Calculations with LDA in SIESTA were used to establish at which biaxial strain in the (001) plane the strain normal to the plane of WSi2 (I4/mmm) comes to -0.35 %, with a tolerance of 0.03 %. The runs are restricted to the settings -1, -0.5, +0.5 and +1 %.

The first run, at -0.5 %, gave 0.18 %.

As the result is too high and a crystal that is stretched in a plane usually gets thinner across it, the search was moved accordingly. With +1 %, -0.34 % was obtained. The target of -0.35 % is thereby met within the tolerance, and the search was stopped.